**Crystals of space group Pm that contain germanium screened for a given shear modulus**

The question is which of 16 crystals of space group Pm that contain germanium has a shear modulus of 46.92 GPa, within 2.00 GPa. The shear modulus is calculated for one candidate at a time with MACE-MPA-0 in MACE. For reference, formation energy is listed below for all candidates, taken from calculations made earlier.

| candidate | formation energy (eV/atom) |
|---|---|
| Co3Pd3Si2Ge | −0.39 |
| TiNiSiGe | −0.38 |
| Pt8Si7Ge | −0.66 |
| Cd2GeSnAsP3 | −0.05 |
| NiPd3Pt2Si2Ge | −0.61 |
| Pt3RuSi2Ge2 | −0.57 |
| Si4GePbN8 | −0.52 |
| Pt4Si3Ge | −0.64 |
| GeSn2N4 | 0.17 |
| Ni6Pd2Si7Ge | −0.48 |
| NiPd5SiGe2 | −0.51 |
| Ni2PdPtSi2Ge2 | −0.46 |
| Ge2BiSb3Te8 | −0.03 |
| PdPt3Si3Ge | −0.61 |
| GeSnBiSb3Te8 | −0.07 |
| Ti3Co2NiSi2Ge | −0.74 |

For crystals of space group Pm that contain germanium, earlier results indicate that the shear modulus is mostly lower when the formation energy is higher. This trend was applied when selecting candidates.

1. The first candidate is Pt8Si7Ge, for which 62.92 GPa is obtained.
2. Since the value is too high, a higher formation energy is looked for. Ni2PdPtSi2Ge2 (−0.46 eV/atom) is chosen and gives 57.18 GPa.
3. The linear estimate from the last two results is a formation energy of about −0.10 eV/atom. The remaining candidate nearest to that is GeSnBiSb3Te8, at −0.07 eV/atom, and it gave 10.03 GPa.
4. Following a straight line through the last two results, a formation energy of about −0.38 eV/atom should fit. TiNiSiGe, with −0.38 eV/atom, is the nearest remaining and gives 46.91 GPa.

This crystal is therefore the one that was sought, and the search ends after four runs.